Crystals of space group Cm: selection by minimum direct gap

Question: which of 11 crystals of space group Cm has a minimum direct gap of 1.61 eV, within 0.10 eV? The minimum direct gap is calculated with LDA in GPAW, one candidate at a time. The geometries come from a prior relaxation with PBEsol.

The table lists the known mean atomic mass of each candidate.

| candidate | mean atomic mass (u) |
|---|---|
| Al2GaN3 | 27.62 |
| CdSnO3 | 55.82 |
| AlGa4As4P | 63.65 |
| YGa4InN6 | 47.22 |
| Ti2SnPb3O9 | 65.34 |
| Al3In3As5P | 69.25 |
| Mg3Zn2SnO6 | 34.86 |
| Cd7HgSe8 | 101.20 |
| ScGa4InN6 | 43.56 |
| Si5Ge3 | 44.79 |
| YAl3N4 | 28.23 |

Since earlier results for crystals of space group Cm mostly pair a higher mean atomic mass with a smaller minimum direct gap, the search is guided by the mean atomic mass. For YAl3N4, the first candidate, the minimum direct gap is 3.06 eV. The value exceeds the target, so the choice moves to a higher mean atomic mass. CdSnO3 (55.82 u) gives 0.15 eV. Drawing a straight line through the last two results gives a mean atomic mass of about 41.98 u. The closest remaining crystal is ScGa4InN6, at 43.56 u, with 1.70 eV. The search is over: this is the crystal sought. Total: three runs.